**CsO2 (I4/mmm): search over biaxial strain in the (001) plane for a target volume per atom**

Goal: a volume per atom of 23.102 Å³ (within 0.080 Å³) for CsO2 (I4/mmm), to be reached by adjusting the biaxial strain in the (001) plane. All runs used optB88-vdW in SIESTA. Runs were possible only at -1.2, 0, +1.2 and +2.4 %.

Started at 0 %. Result: 22.584 Å³.

The value so far was too low. Since stretching a crystal usually gives it more volume, the next run used +2.4 %, on the side this pointed to, and gave 23.597 Å³.

Fitting a straight line to the last two runs gave about +1.2 %. The closest setting on hand, +1.2 %, was run next and gave 23.090 Å³.

The result lay within the tolerance, so the search stopped there.